Adjustment of biaxial strain in the (010) plane to set the mean nearest-neighbour distance of TiTaCo2Ru2 (Imm2)

Calculations with PBEsol in GPAW 26.7.0 were used to find the biaxial strain in the (010) plane giving TiTaCo2Ru2 (Imm2) a mean nearest-neighbour distance of 2.43 Å, within 0.01 Å. The set of settings was fixed in advance at -4.5, -3, -1.5 and 0 %, so runs could be made at these values only.

The search began at 0 %, which gave 2.53 Å. The value so far was too high. Since stretching a crystal usually moves its atoms apart, the next run used -1.5 %, which gave 2.50 Å. From the last two runs, a linear estimate pointed to about -5.0 %. At -4.5 %, the nearest setting available, the result was 2.43 Å. This was within the tolerance, and the search ended after three runs.

The runs were made in the following order.

| strain (%) | mean nearest-neighbour distance (Å) |
|---|---|
| 0 | 2.53 |
| -1.5 | 2.50 |
| -4.5 | 2.43 |